## ZrS2 (CdI2 type): matching a target minimum direct gap through the number of layers

Our goal was a minimum direct gap of 1.900 eV, within 0.007 eV, for ZrS2 (CdI2 type). The question was which number of layers gave this, and we found out by calculation with r2SCAN in VASP 6.6.1. The structures used here came from an earlier relaxation with r2SCAN+D3(BJ). We restricted ourselves to 1, 2, 3 and 5 layers, because no calculations could be carried out at any other setting.

As a starting point we chose 2 layers. The result was 2.000 eV. That was too high. To learn which way the value changed, we ran a second calculation at 1 layer, which gave 2.031 eV.

The last step went the wrong way, so we moved to the other side, to 3 layers. It gave 1.985 eV. That step was in the right direction but too short, so we continued to 5 layers. It gave 1.901 eV. This result was within the tolerance. At 5 layers, the value was 1.901 eV, close enough to 1.900 eV, after four runs.